We look for the pressure at which the volume per atom of Rb (bcc) reaches 59.23 Å³ within 3.00 Å³, and answer this with PBE calculations in the unnamed code. Only the settings 0, 0.7, 1.5, 3, 5, 7.5 and 10 GPa are open to calculation.

We start at 0 GPa and obtain 91.39 Å³. So far the result is too high, and pressure lowers the volume per atom. The search therefore continues with 3 GPa and obtains 57.48 Å³. The value falls within the tolerance, and the search concludes here.